Goal: a volume per atom of 17.287 Å³ for HfMn6Sn6 (P6/mmm), within 0.050 Å³, set by biaxial strain in the (0001) plane. All runs are PET-OMat-S calculations in UPET 0.3.1. Runs are possible only at -1.5, -0.75, 0, +0.75 and +1.5 %.

At -1.5 %, the result is 17.072 Å³. The current value is too low, and stretching a crystal usually gives it more volume. The search therefore moves to -0.75 %. The result there is 17.301 Å³. The target is met within the tolerance, which ends the search.